# A target ionisation energy among films that contain tellurium

Among 8 films that contain tellurium, which reaches an ionisation energy of 5.189 eV to within 0.020 eV? Calculations with SIESTA at the PBEsol+D3 level, one crystal at a time, decide it. Below are the band gaps of the candidates, as found in earlier calculations.

```
candidate	crystal structure	film	band gap (eV)
Zn3Te2Se(11-20)	P3m1	4.3 Å	2.7
CdTe(110)	zinc blende	9.2 Å	1.6
ZnTe(10-10)	–	7 Å, Te at the surface	1.9
ZnHg2Te3(010)	Imm2	13.8 Å	0.9
HgCdTe2(100)	Pmn2_1	6.9 Å	1.8
Hg5TeSe4(100)	I-4m2	4.4 Å	1.3
HgTe(10-10)	wurtzite	4.0 Å	1.5
Zn2TeSe(10-10)	–	7 Å, Se at the surface	2.1
```

For films that contain tellurium, earlier results mostly pair a larger band gap with a higher ionisation energy, and this guides the search.

For HgTe(10-10), the first candidate, the result is 4.991 eV. Too low. Next is HgCdTe2(100), with the larger band gap of 1.8 eV, giving 5.198 eV. The target, 5.189 eV, is met within tolerance, so the search ends with this crystal after two runs.